At which pressure does the lattice parameter c of Al4CuRh (Cmmm) come to 4.04 Å? The answer is found by calculations with SevenNet-0 in SevenNet 0.13.0. A deviation of up to 0.01 Å is accepted. Calculations are restricted to the settings 0, 5, 10 and 15 GPa.

A first calculation is made at 10 GPa. It returns 4.01 Å. The current value is too low. It is known that pressure usually shortens the lattice parameters. The search therefore moves to 0 GPa, which gives 4.16 Å. One result at 0 GPa and one at 10 GPa lie on either side of the target. A run at 5 GPa falls between these settings. Its result is 4.06 Å. The search ends without a match. The settings 5 GPa and 10 GPa are adjacent, and their results bracket the target of 4.04 Å. Neither is close enough. The nearest result is 4.06 Å, from 5 GPa. Interpolating linearly between them gives about 7.0 GPa.